### AgCl (rock salt): the share of Ag replaced by Li required for a prescribed Poisson's ratio

For AgCl (rock salt), we searched for the share of Ag replaced by Li yielding a Poisson's ratio of 0.4122 within 0.0100, with each run calculated at the PBEsol level in VASP. Runs can be carried out only at 0, 25, 50, 75 and 100 %, with no intermediate settings.

The search starts at 50 % with a result of 0.3715. Being too low, this value called for a second run to establish the direction, and at 75 % we find 0.3203. According to a linear estimate from the last two runs, the target is reached at about 30 %. At 25 %, the closest available setting, we find 0.4072. This agrees with the target of 0.4122 within the tolerance, and the search therefore ends here.